The question was which of 10 crystals that contain iron comes to a net spin moment per atom outside the frozen 4f shells of 0.473 μB, within 0.040 μB. I calculated the net spin moment per atom outside the frozen 4f shells one candidate at a time with PBE in VASP. Each candidate's volume per atom was already available from earlier calculations, and the table below lists them.

\begin{tabular}{lrr}
\hline
candidate & structure & volume per atom (Å³) \\
\hline
NdFe2Co2Ge2 & Pnnm & 15.1 \\
Tb3ZnFe3 & Cmcm & 19.4 \\
Sm3Fe2Ge7 & Cmmm & 19.2 \\
SmFe2Co2B & Cmm2 & 12.9 \\
Pr3HoAlFe & F-43m & 26.4 \\
ErFeNiSn3 & I4/mmm & 21.3 \\
Dy2FeSi2 & C2/m & 18.9 \\
HoAl8Fe4 & I4/mmm & 14.6 \\
PrEr3Fe14Si6 & P6/mmm & 14.3 \\
Sm4InFe & F-43m & 26.9 \\
\hline
\end{tabular}

Among crystals that contain iron, a larger volume per atom has mostly gone with a smaller net spin moment per atom outside the frozen 4f shells in earlier results, which helped decide which candidate to try.

1. The first candidate was Pr3HoAlFe, with a net spin moment per atom outside the frozen 4f shells of 0.000 μB.
2. The value fell short, so I went on to Tb3ZnFe3, whose volume per atom of 19.4 Å³ is smaller. It came out at 0.484 μB.

This is therefore the crystal the search was meant to find, reached after two runs.